The biaxial strain in the (001) plane is varied until the volume per atom of NaTaO3 (cubic perovskite), calculated with LDA in VASP, lies within 0.03 Å³ of 12.07 Å³. The choice is limited to 0, +1, +2 and +3 %, since runs are possible only there.

The search starts at +3 %, which gives 12.72 Å³. So far the result is too high, and stretching a crystal usually gives it more volume. The search therefore continues with +2 %, giving 12.51 Å³.

A linear estimate from the last two runs puts the target near -0.1 %. The closest available setting is 0 %, which gives 12.09 Å³. The result is within the tolerance, and no further run is needed.